This search looked for the biaxial strain in its plane that gave NbMoSeS3 (single layer) a mean nearest-neighbour distance of 2.434 Å, within 0.001 Å. The mean nearest-neighbour distance was calculated with PBEsol, using GPAW 26.7.0. Calculations could be done only for the settings -1, -0.5, 0, +0.5 and +1 %, and no values between or beyond these were available.

The first run, at 0 %, gave 2.431 Å. At this point the value was too low. From physics, stretching a crystal usually moves its atoms apart. Following this, +1 % was run next and gave 2.437 Å.

The last two runs, joined by a straight line, pointed to about +0.50 %. Since the nearest available setting was +0.5 %, the run was made there. It gave 2.434 Å. As this was close enough to 2.434 Å, the search was finished.